## Strain along [111] under uniaxial stress as a means of setting the minimum direct gap of Ba2ZrPbO6 (Fm-3m)

At which strain along [111] under uniaxial stress does the minimum direct gap of Ba2ZrPbO6 (Fm-3m) attain 2.49 eV, within a tolerance of 0.01 eV? This question is addressed by WC calculations in GPAW. Runs could be performed exclusively at -1, -0.5, 0, +0.5 and +1 %, and no intermediate settings were considered.

A first calculation is made at 0 %, giving 2.44 eV. Because the value is too low and one run alone does not reveal which way to proceed, a second calculation at +0.5 % is carried out. It returns 2.42 eV.

The straight line through the preceding two runs meets the target at roughly −1.25 %. At the nearest available setting, −1 %, the result is 2.49 eV. With this result inside the tolerance, the search is complete after three runs in total.